The mean nearest-neighbour distance of BaSrTi2O6 (Fm-3m) is to be brought to 2.128 Å, within 0.001 Å, by adjusting the pressure. Each run is a PBE calculation in Quantum ESPRESSO 7.5. The available runs are limited to the settings 0, 2.5, 5 and 7.5 GPa.

Starting at 5 GPa, one obtains 2.137 Å. The last value was too high, and pressure usually brings the atoms closer together. Accordingly, 7.5 GPa is tried next and yields 2.128 Å. That result lies within the tolerance, and the search is complete.